# The pressure required for a target lattice parameter a in BP (zinc blende)

A series of PBE+rVV10L calculations with VASP was used to identify the pressure at which the lattice parameter a of BP (zinc blende) comes to 4.3869 Å, within 0.0070 Å. Calculations are available only at the following settings: 0, 5, 10 and 20 GPa.

The first setting, 0 GPa, gives a value of 4.5391 Å. It is known that pressure usually shortens the lattice parameters. As the value so far was too high, the search moved to 5 GPa, where the result was 4.4958 Å. From a linear estimate based on the last two runs, the target should be reached near 17.6 GPa. The run at 20 GPa, the nearest available setting, gives 4.3895 Å. This lies within the tolerance of the target value, and the search therefore stops here.